Problem: for AlB3N4 (Imm2), which pressure brings the lattice parameter c to 4.688 Å within 0.001 Å? Each trial is an r2SCAN+D3(BJ) calculation in VASP. The available settings are limited to 0, 1.5, 3, 4.5 and 6 GPa.

A first run at 6 GPa yields 4.676 Å. Because pressure usually shortens the lattice parameters, a result that is too low calls for 3 GPa next. It gives 4.684 Å. A straight line through the last two runs reaches the target at about 1.5 GPa. The nearest available setting is 1.5 GPa, which gives 4.688 Å. This lies within the tolerance, so the search ends after three runs.

For reference, all runs of this exercise are tabulated below in the order performed.

| pressure (GPa) | c (Å) |
|---|---|
| 6 | 4.676 |
| 3 | 4.684 |
| 1.5 | 4.688 |